### Search for a target volume per atom among crystals that contain gallium

Which of 10 crystals that contain gallium has a volume per atom of 22.42 Å³, to within 0.70 Å³? The volume per atom is obtained candidate by candidate from PBEsol calculations in VASP 6.6.1.

Already known for all candidates is the mean atomic mass, shown in the table below.

```
candidate             mean atomic mass (u)
ZnGaTlO4 (R3m)                       57.64
ScGaSeS2 (P2/m)                      51.55
Al3GaH12 (R-3m)                      10.17
Sc6Al3Ga2InN12 (P-1)                 32.21
Al4GaAs5 (Cm)                        55.23
GaInBiAs (R3m)                      117.11
Al4GaAs4P (I-4)                      50.83
Ga2In2Te3Se (Fmm2)                  103.86
GaAu4Sb (R3)                        163.23
Mg2GaTlI8 (Cmmm)                    111.49
```

Earlier calculations on crystals that contain gallium indicate that mean atomic mass and volume per atom mostly rise together: a higher mean atomic mass usually accompanies a larger volume per atom. The candidates are chosen accordingly.

The search begins with ScGaSeS2, whose volume per atom comes out as 21.59 Å³. The value lies below the target. The search therefore moves to Al4GaAs5, with a higher mean atomic mass of 55.23 u, and obtains 22.88 Å³. The result matches the target of 22.42 Å³ within the tolerance, so this is the crystal that was looked for.